Search over strain along the line at right angles to a shortest lattice vector under uniaxial stress for the wanted band gap of WS2 (single layer)

For WS2 (single layer), we are looking for the strain along the line at right angles to a shortest lattice vector under uniaxial stress that gives a band gap of 2.454 eV within 0.007 eV. Each run is an HSE06@PBE calculation in GPAW. All geometries come from an earlier relaxation with PBEsol. We can carry out the calculations at 0, +0.5, +1 and +2 %, and at no other settings.

Starting from 0 %, we get 2.493 eV. A value that is too high from the very end of the range narrows things down to one side. Our next run therefore used +1 %, and it returned 2.424 eV.

A straight line through the last two runs reaches the target at about +0.57 %. The nearest setting we can use is +0.5 %, which gives 2.458 eV. We are now within the tolerance of the target, so no further runs are needed. In total the search took three runs.